The density of WMoO6 (Imma) as the pressure is varied

At which pressure does the density of WMoO6 (Imma) come to 5.538 g/cm³, within 0.010 g/cm³? We answered this with r2SCAN calculations in VASP. Only 0, 2, 4 and 6 GPa are available as settings for the runs.

We started at 6 GPa. This gives 5.758 g/cm³. It is known that pressure raises the density. The result so far was too high, so the next setting was 4 GPa. This gave 5.694 g/cm³.

A straight line through the last two runs reaches the target at about -0.9 GPa. The nearest available setting is 0 GPa, which gives 5.539 g/cm³. The result is close enough to 5.538 g/cm³, so no further runs were needed.